### Finding the pressure at which ZrTi2MoN4 (R3m) reaches a target density

We look for the pressure that brings the density of ZrTi2MoN4 (R3m) to 6.84 g/cm³ (tolerance 0.01 g/cm³), using PBE in CP2K 2026.2. Runs are possible only at 0, 1.5, 3 and 4.5 GPa.

At 0 GPa, the first result is 6.80 g/cm³.
With the value too low, the search turns to 3 GPa, because pressure raises the density. The run gives 6.88 g/cm³.
By a straight line through the two latest runs, the target falls at about 1.5 GPa. The closest setting, 1.5 GPa, yields 6.84 g/cm³.
The result is close enough to the target of 6.84 g/cm³. The search stops here.